The question here is which biaxial strain in the (110) plane brings the density of In2Ge2O7 (Fd-3m) to 6.66 g/cm³ within 0.01 g/cm³, and we address it with MACE-MPA-0 in MACE. Runs were possible at -1, -0.5, 0, +0.5 and +1 % and at no other settings, which limits the question to these points.

The search opens with a run at -0.5 %, which gives 6.76 g/cm³.

The value so far was too high. Because stretching a crystal usually lowers its density, the next run used +0.5 %, which gave 6.69 g/cm³.

The straight line through the two latest points crosses the target at about +0.93 %, and the nearest available setting, +1 %, yields 6.66 g/cm³.

The result falls within the tolerance, which ends the search after three runs.